The aim was a band gap of 2.20 eV for LiO (P6_3/mmc), with a tolerance of 0.01 eV, reached by varying the biaxial strain in the (11-20) plane. All runs were done in Quantum ESPRESSO 7.5 at the PBEsol level. Runs were available for -3, -1.5, 0, +1.5 and +3 %, and only for these.

Starting at 0 %, the calculation returned 2.14 eV. A second run was made at +3 %, because the value was too low and one run did not show the direction. This run gave 1.98 eV. From the last two runs, a linear estimate placed the target near -1.1 %. Since -1.5 % was the closest available setting, it was used, giving 2.20 eV. Since this met the target within the tolerance, the search was complete after three runs.